Exercise: screening crystals of four elements for a target volume per atom

Our target is a volume per atom of 27.48 Å³, with a tolerance of 0.60 Å³. The candidates are 12 crystals of four elements. We compute their volumes per atom one by one with PBE in VASP.

Each candidate's mean atomic mass is given below. These values are known before the search begins.

| candidate | mean atomic mass (u) |
|---|---|
| ZrSiN2O (P2_1) | 32.7 |
| Al2Ga2PN3 (P3m1) | 33.3 |
| La3LuCl4O4 (I4mm) | 66.5 |
| SnPb2SeS2 (P3m1) | 112.7 |
| GaInAsN (P3m1) | 68.4 |
| NdTm2Ga6Co9 (P6/mmm) | 79.5 |
| V4MnGeB2 (I4/mcm) | 44.1 |
| KCuPbN2 (P-4m2) | 67.6 |
| NaFeNiAs2 (I-4m2) | 57.5 |
| RbAlGeO4 (P6_3) | 35.6 |
| ZrSi2GeO8 (P2/m) | 29.0 |
| GeAs2Te2S2 (Imm2) | 77.4 |

For crystals of four elements, earlier results link the mean atomic mass to the volume per atom. A higher mean atomic mass mostly comes with a larger volume per atom. The search follows this trend.

Step 1: calculate Al2Ga2PN3. The result is 13.17 Å³. That value is too low. A higher mean atomic mass should help, so we try SnPb2SeS2 (112.7 u). The result is 27.36 Å³. This is within the tolerance. So this crystal is the one we were looking for.